For Mn3Ni3Sn2 (Amm2), the biaxial strain in the (001) plane giving a mean nearest-neighbour distance of 2.5093 Å (within 0.0010 Å) is determined by a series of PBEsol runs in VASP. Calculations are available for -2.4, -1.2, 0, +1.2 and +2.4 % only.

At 0 %, the first run yields 2.5062 Å. So far the value is too low. +1.2 % is tried next, since stretching a crystal usually moves its atoms apart. It gives 2.5127 Å. No available setting gives a value within the tolerance. The target of 2.5093 Å lies between the results for 0 % and +1.2 %, which are neighbours. Of these, 0 % is closer, at 2.5062 Å, and a linear estimate places the target at about +0.6 %.